At which biaxial strain in the (001) plane does the band gap of BiCl3 (ReO3 type) reach 2.19 eV, within 0.04 eV? We answer this with GLLB-SC calculations in GPAW. All crystal structures had been relaxed with PBEsol prior to these calculations. The accessible settings are restricted to -2, -1, 0, +1 and +2 %.

We begin at 0 % and obtain 2.30 eV.

The result lies above the target. To find the direction, we calculate at −1 % and obtain 2.10 eV.

No setting meets the target of 2.19 eV. It lies between the results for the neighbours −1 % and 0 %, both outside tolerance. −1 % comes closest, at 2.10 eV, and a straight line between the two gives about −0.6 %.